Among 10 crystals that contain selenium, a crystal with a density of 6.74 g/cm³, within 0.10 g/cm³, was sought. Candidates were calculated one after another with MACE-MPA-0 in MACE 0.3.16. The table below gives the mean atomic mass of every candidate, which was known beforehand.

\begin{tabular}{lrr}
\hline
candidate & structure & mean atomic mass (u) \\
\hline
Mg6TeSeS4 & R3 & 40 \\
Ta3SnSe6 & P6\_3/mcm & 114 \\
CdHg2Se3 & P3m1 & 125 \\
Mn2BeSeS2 & P3m1 & 44 \\
Mg3ZnSe2S2 & P3m1 & 45 \\
CdHgTeSe & R3m & 130 \\
Zn5TeSeS3 & R3m & 63 \\
Mg6Te5Se & P31m & 72 \\
Cd4TeSe3 & P-43m & 102 \\
In2SeS & P4/mmm & 85 \\
\hline
\end{tabular}

Earlier results for crystals that contain selenium showed that those with a higher mean atomic mass mostly had a higher density, and this guided the choice of candidates.

The search began with In2SeS, which gave 5.75 g/cm³.

To bring the value up, the search moved to a higher mean atomic mass: Cd4TeSe3, with 102 u, gave 5.31 g/cm³.

Contrary to the rule of thumb, Cd4TeSe3 moved the result away from the target. The mean atomic mass evidently did not decide the outcome on its own, and the search went on. As the result lay below the target, CdHg2Se3 was taken next for its higher mean atomic mass of 125 u, and it gave 6.73 g/cm³.

This was the crystal that had been sought, and the search ended there.